The task is to find the biaxial strain in the (001) plane at which the isotopically pure lattice thermal conductivity at 300 K of BP (zinc blende) reaches 503.14 W/(m K), within 10.00 W/(m K). We answer this with PBEsol calculations in GPAW. The settings we are able to run are -2.4, -1.2, 0, +1.2 and +2.4 %, and no others.

The first setting is 0 %, which gives 577.18 W/(m K). We are above the target and do not yet know which way to go, so we also run at −1.2 %. That gives 645.11 W/(m K).

A straight line through the last two runs reaches the target at about +1.3 %. The nearest setting available is +1.2 %, which gives 503.02 W/(m K). That falls within the tolerance, so the search is finished.